Among 11 crystals that contain lanthanum, one with a formation energy of -3.06 eV/atom, within 0.10 eV/atom, was sought by calculating candidates in sequence with VASP and PBE. I list below the volume per atom of the candidates, as known from earlier calculations.

| candidate | structure | volume per atom (Å³) |
|---|---|---|
| CsLaNF | R3m | 23.07 |
| La2Mn2Ni | Cmce | 21.16 |
| LaFeSe3 | R3m | 24.00 |
| KLaHf2O6 | Pmm2 | 14.11 |
| LaTlCdMoO6 | F-43m | 14.38 |
| La3VIn4 | Cmcm | 28.85 |
| LaNiRhGe2 | P4/nmm | 17.95 |
| RbLaHf2O6 | Amm2 | 14.27 |
| LaYTi2O6 | Pm | 13.25 |
| KLaSn2O6 | Fm-3m | 13.78 |
| LaAlInAu3 | P2/m | 21.62 |

Earlier results show a tendency among crystals that contain lanthanum: a larger volume per atom mostly goes with a higher formation energy. This served as a guide for the choice. A first calculation for CsLaNF gave -1.82 eV/atom. The value was too high. LaNiRhGe2 has a smaller volume per atom (17.95 Å³) and gave -0.83 eV/atom. The result for LaNiRhGe2 moved away from the target, against the rule of thumb, so the volume per atom is not all that counts. As the result was above the target, the next candidate needed a smaller volume per atom. KLaSn2O6, with 13.78 Å³, gave -2.01 eV/atom. With the result too high, a smaller volume per atom was called for, and LaYTi2O6 (13.25 Å³) came next, giving -3.04 eV/atom. That places the crystal within the tolerance, and the search among the candidates ended there.